**Biaxial strain in the (001) plane and the volume per atom of Y4Sc2GaInN8 (Cm)**

We seek the biaxial strain in the (001) plane that brings the volume per atom of Y4Sc2GaInN8 (Cm) to 12.62 Å³, within 0.03 Å³, using PBEsol calculations in VASP 6.6.1. Runs can be made only at -3.6, -2.4, -1.2 and 0 %.

The first run is at 0 % and gives 12.82 Å³. Result so far: too high. Known relation: stretching a crystal usually gives it more volume. Next setting accordingly: −2.4 %. Value: 12.39 Å³. A straight line through the last two runs reaches the target at about −1.1 %. The nearest available setting is −1.2 %, which gives 12.61 Å³. That meets the target of 12.62 Å³ within the tolerance, so no further run is needed.